Calculations with PBEsol, carried out in VASP 6.6.1, were used to determine the biaxial strain in the (0001) plane at which the mean nearest-neighbour distance of MgScGaO4 (R3m) equals 1.959 Å within 0.001 Å. The search is restricted to the computed settings, namely -1.6, -0.8, 0, +0.8 and +1.6 %.

The first run, at 0 %, gives 1.971 Å. As stretching a crystal usually moves its atoms apart, and the value obtained so far was too high, the search continued with -0.8 %. The result was 1.965 Å. On a straight line through the last two results, the target lies at approximately -1.60 %. At -1.6 %, the closest available setting, the value is 1.959 Å. The target is reached at -1.6 %, where the result is 1.959 Å, after three runs.